Search among crystals of space group Amm2 for a target maximum zone-centre phonon frequency without LO shift

I looked among 9 crystals of space group Amm2 for a maximum zone-centre phonon frequency without LO shift of 710 cm⁻¹, within 20 cm⁻¹. The maximum zone-centre phonon frequency without LO shift was calculated for one candidate after another, with PBE in GPAW. Earlier calculations give the volume per atom of all candidates, as listed below.

| candidate | volume per atom (Å³) |
|---|---|
| Ge5C3 | 15.3 |
| Ba2AlAs | 34.3 |
| GeSnO3 | 13.8 |
| Ga3AlAs4 | 23.9 |
| Al4BiP3 | 23.5 |
| SnPbO3 | 14.2 |
| Ge7Pb | 26.3 |
| SiGe | 22.1 |
| FeCoB2 | 7.9 |

For crystals of space group Amm2, earlier results indicate that a larger volume per atom mostly goes with a smaller value of maximum zone-centre phonon frequency without LO shift, and I chose the candidates with this in mind.

The first candidate is Ga3AlAs4, and its maximum zone-centre phonon frequency without LO shift comes out as 350 cm⁻¹. Too low, so I looked for a smaller volume per atom and took FeCoB2 (7.9 Å³). The result is 699 cm⁻¹. This is the crystal sought, with a value that matches 710 cm⁻¹ within the tolerance.